At what strain along [010] under uniaxial stress is the mean nearest-neighbour distance of TiNbW2Si4 (Pmm2) equal to 2.609 Å, within 0.001 Å? We settle this with r2SCAN calculations in VASP 6.6.1. Only the settings -1, 0, +1 and +2 % can actually be computed here.

The first run, at 0 %, gives 2.592 Å. So far the result is too low. We know that stretching a crystal usually moves its atoms apart. That points us to +1 %, and this run gives 2.600 Å. The last two runs, joined by a straight line, point to roughly +2.1 %. We take +2 %, the nearest option, which gives 2.608 Å. That meets the target, so we stop after three runs.